### Cs2Li2SiO4 (P-1): the share of Li replaced by Na required for a given density

What share of Li replaced by Na brings the density of Cs2Li2SiO4 (P-1) to 4.000 g/cm³, within 0.010 g/cm³? This was settled by calculations with MACE-MPA-0, using MACE. The answer has to be looked for among 0, 25, 50, 75 and 100 %, since runs are possible at these settings only.

A value of 3.940 g/cm³ was obtained from the first run, at 50 %. Too low a value was obtained, and one run does not show which way to go. A second run at 0 % gave 4.093 g/cm³.

From a straight line through the last two runs, the target is expected at about 30 %. The closest available setting is 25 %, and it gave 4.003 g/cm³. This agrees with the target of 4.000 g/cm³ within the tolerance. In total, three runs were made.

The runs referred to above are summarised in the following table, in the order in which they were performed.

| share replaced (%) | density (g/cm³) |
|---|---|
| 50 | 3.940 |
| 0 | 4.093 |
| 25 | 4.003 |